The question: at which biaxial strain in the (11-20) plane does the in-plane stress of In5SbP4 (R3m) reach −0.6 GPa, within 0.2 GPa? We answer it with GFN1-xTB calculations in tblite. The available settings are -2, -1, +1 and +2 %. No other values can be run.

At +1 %, the first run gives 1.0 GPa. We try −2 % next, because the value is too high and more stretching needs more tensile stress. The run gives −1.2 GPa. The linear estimate from the last two runs is about −1.2 %. We take −1 %, the closest available setting. The result is −0.5 GPa. This is within the tolerance. The search ends after three runs.